The task is to find, among 12 crystals that contain carbon, a crystal whose density is 6.57 g/cm³ within 0.30 g/cm³. We use PBE in GPAW 26.7.0 and calculate one candidate after the other. Before starting, here is the mean atomic mass of every candidate:

| candidate | mean atomic mass (u) |
|---|---|
| TiWC2 (R-3m) | 63.93 |
| Si6SnC (Pm) | 37.40 |
| NbV3C4 (P4/mmm) | 36.72 |
| TiSiCO6 (P2) | 20.44 |
| Li3SnC2 (Imm2) | 27.26 |
| CO2 (Pna2_1) | 14.67 |
| Cd3TeC (Pmmm) | 95.37 |
| TaMo2CN2 (Amm2) | 68.81 |
| Si5GeSnC3 (Cm) | 36.78 |
| Si3Ge2C (I-4m2) | 40.25 |
| Mo4P2C (P-62m) | 65.39 |
| NbWC2 (Imm2) | 75.19 |

We pick candidates with one trend in mind. In earlier results for crystals that contain carbon, a higher mean atomic mass mostly came with a higher density.

Our first run is for Mo4P2C, which gives 8.13 g/cm³. That is too high, so the next candidate should have a lower mean atomic mass: TiWC2, with 63.93 u. It gives 10.33 g/cm³. The result for TiWC2 is further off, although the rule of thumb said otherwise. This shows that the mean atomic mass does not tell the whole story. We go on. We need a lower result, which points to a lower mean atomic mass. NbV3C4, with 36.72 u, gives 6.29 g/cm³. We are within the tolerance now, so the search stops here with this crystal after three runs.